Target transverse speed of sound among crystals of three elements

Target: transverse speed of sound of 3.5 km/s (tolerance 0.1 km/s). Candidates: 8 crystals of three elements. Method: PBEsol+D3(BJ)-ATM, the unnamed code, one candidate per run.

Known values of mean atomic mass for all candidates:

```
candidate,structure,mean atomic mass (u)
ZrGeO4,I-4m2,38.0
NaMgAs,P4/nmm,40.7
YAlO3,cubic perovskite,32.8
NaMgP,P4/nmm,26.1
CaMg2Sb2,P-3m1,66.4
Zn3HgTe4,P-43m,113.4
CaMg2Bi2,P-3m1,101.3
HgZnTe2,P-4m2,130.3
```

Earlier results for crystals of three elements show that those with a higher mean atomic mass mostly have a lower transverse speed of sound. This guides the choice of candidates. The first candidate is CaMg2Bi2. Its transverse speed of sound is 2.1 km/s. This is too low, so a crystal with a lower mean atomic mass is next: NaMgAs, with 40.7 u. It gives 2.7 km/s. The result falls short of the target. The next choice, NaMgP, has a lower mean atomic mass of 26.1 u and gives 3.5 km/s. The result matches 3.5 km/s, so this crystal is the one sought. The search ends after three runs.